Target: a longitudinal speed of sound of 3.899 km/s, within 0.100 km/s. Candidates: 12 crystals that contain arsenic. Each is calculated in turn with r2SCAN in VASP 6.6.1. Earlier calculations give the mean nearest-neighbour distance for every candidate. The table lists them.

| candidate | mean nearest-neighbour distance (Å) |
|---|---|
| Al6Sb5As (P-62m) | 2.73 |
| In2SbAs (Pmm2) | 2.71 |
| Al3GaAs2P2 (Pm) | 2.39 |
| AlInSbAs (Pm) | 2.58 |
| In2CdSiAs4 (I-42m) | 2.47 |
| Be2SiSnAs4 (I-4) | 2.32 |
| Al4As3P (Amm2) | 2.42 |
| Ga4As3P (Amm2) | 2.41 |
| In4Sb3As (P-4m2) | 2.78 |
| In2CdSnAs3P (Cm) | 2.58 |
| Mg2SiGeAs4 (I-4) | 2.43 |
| AlIn2AsP2 (I-4m2) | 2.49 |

Earlier results for crystals that contain arsenic show a trend. Those with a larger mean nearest-neighbour distance mostly have a lower longitudinal speed of sound. This guides the choice of candidates.

The first candidate is Be2SiSnAs4. Its longitudinal speed of sound comes out as 5.588 km/s.

The value lies above the target. So the next candidate should have a larger mean nearest-neighbour distance. AlInSbAs is chosen, at 2.58 Å. Its result is 4.441 km/s.

By a straight line through the last two points, the target needs a mean nearest-neighbour distance of about 2.70 Å. Of the remaining crystals, In2SbAs is closest with 2.71 Å. It yields 3.857 km/s.

The condition is fulfilled by this crystal. No further candidates are examined.